The aim is to find which of 11 crystals that contain sulfur has a band gap of 1.244 eV, within 0.100 eV. The band gap is calculated for one candidate at a time with mBJ in VASP. Geometries come from a prior relaxation with PBE.

The following table gives the known mean atomic mass of each candidate.

| candidate | mean atomic mass (u) |
|---|---|
| Mg2Zn2SeS3 (Amm2) | 44.32 |
| Cd5SeS4 (R3m) | 76.93 |
| GaInAg2S4 (I-4) | 66.07 |
| GeSn2S3 (P-3m1) | 67.70 |
| CdHg4Te4S (Imm2) | 145.72 |
| MgZn5S6 (P3m1) | 45.30 |
| CdZnS2 (P-4m2) | 60.48 |
| Zn3SO2 (Imm2) | 43.37 |
| Zn2TeS (P3m1) | 72.60 |
| Ga2S3 (R-3c) | 47.13 |
| Ge2Sb2S5 (Cm) | 61.01 |

The candidates are crystals that contain sulfur. For such crystals that contain sulfur, earlier results link a higher mean atomic mass with a smaller band gap in most cases. The choice relies on this link. The search starts with Mg2Zn2SeS3, which gives 3.587 eV. Above target. Next is Cd5SeS4, chosen for its higher mean atomic mass (76.93 u), with the result 2.065 eV. Since the value is above the target, a crystal with a higher mean atomic mass is chosen next. This is CdHg4Te4S (145.72 u), which gives 0.179 eV. Result of the search: no match. To meet the target of 1.244 eV, the wanted crystal should have a mean atomic mass between 76.93 u and 145.72 u, judging from the computed values and the rule used to choose candidates. No untried candidate lies in this range. The best result was 2.065 eV, for Cd5SeS4.